This search looked for the pressure at which TaSiSnC (Pmm2) had a density of 8.37 g/cm³, within 0.03 g/cm³. All runs used r2SCAN in GPAW 26.7.0. Only the settings 0, 2.5, 5, 7.5 and 10 GPa were accessible to the calculations.

The search began with a run at 2.5 GPa and a result of 8.51 g/cm³.

Because pressure raises the density, a value that was too high pointed towards 0 GPa. The run at 0 GPa gave 8.35 g/cm³.

That result was close enough to 8.37 g/cm³, so the search stopped after two runs.

By interpolating between the runs, we estimated that exactly 8.37 g/cm³ lay at about 0.31 GPa.